## Search among crystals of three elements by minimum direct gap

Using GPAW and r2SCAN, the minimum direct gap of 8 crystals of three elements is calculated one candidate at a time until a value of 3.5 eV within 0.1 eV is found. Values of volume per atom from earlier calculations are available for all candidates. They are given below.

```
candidate,structure,volume per atom (Å³)
Al3InN4,Pm-3m,9.629
MgHg2S3,P3m1,25.078
In2B3N5,Imm2,8.953
MgSiO3,R-3,8.831
HfGe2Sn,R3m,28.637
Al2SbP,R3m,24.747
Al3AsP2,Imm2,21.332
AlInO3,R-3,10.544
```

Among crystals of three elements, a larger volume per atom has mostly gone with a smaller minimum direct gap in earlier results. The choice of candidate is guided by this. A value of 0.7 eV is calculated for the first candidate, MgHg2S3. A smaller volume per atom is sought because the last value is too low. The candidate AlInO3 (10.544 Å³) is taken and gives 3.5 eV. This result is close enough to 3.5 eV, and the crystal is taken as the one sought. In total, two runs were made.